## A worked search: transverse speed of sound across crystals of space group P3m1

Here we search among crystals. There are 10 crystals of space group P3m1 to choose from. We want a transverse speed of sound of 2.163 km/s (within 0.050 km/s). Each calculation uses SevenNet with SevenNet-l3i5 and covers one candidate.

We already know the mean nearest-neighbour distance of every candidate from earlier calculations. Here they are.

```
candidate    mean nearest-neighbour distance (Å)
ZnCd2HgTe4                                2.8047
TiTaN2                                    1.9744
Hg4SeS3                                   2.6185
Mn4Hg2TeSe5                               2.6090
Cd4SeS3                                   2.5877
ScTaInC                                   2.4425
YGaN2                                     2.0404
Ta3VCN3                                   2.1833
Zn4SeS3                                   2.3751
CuAgSn3                                   2.7974
```

For crystals of space group P3m1, past results show a trend. When the mean nearest-neighbour distance is larger, the transverse speed of sound is mostly lower. We let this guide the search.

The first candidate is ScTaInC. Its transverse speed of sound comes out at 2.625 km/s. Too high, so the next pick has a larger mean nearest-neighbour distance. That is Hg4SeS3, at 2.6185 Å, and it comes out at 1.332 km/s. A linear estimate gives a mean nearest-neighbour distance of about 2.5054 Å. We choose Cd4SeS3, whose mean nearest-neighbour distance of 2.5877 Å is the closest remaining. The calculation gives 1.781 km/s. After three runs, the search stops here. The results so far and the search rule point to a mean nearest-neighbour distance between 2.4425 Å and 2.5877 Å. None of the untried candidates has a value in that range. The closest result was that of Cd4SeS3, at 1.781 km/s.